The task is to find the pressure at which SrO (CsCl type) has a volume per atom of 13.978 Å³. A deviation of 0.100 Å³ is allowed. Each run uses MACE-MPA-0+D3(BJ) in MACE 0.3.16. Settings in between cannot be run. The allowed settings are 0, 5, 10, 15 and 20 GPa.

We begin with 0 GPa. This gives 15.242 Å³. Our value is too high. It is known that pressure lowers the volume per atom. This points to 10 GPa as the next setting. With 10 GPa, the value is 13.939 Å³.

This value is close enough to the target. No further runs are needed. By interpolation between the runs, the value 13.978 Å³ lies at about 9.70 GPa.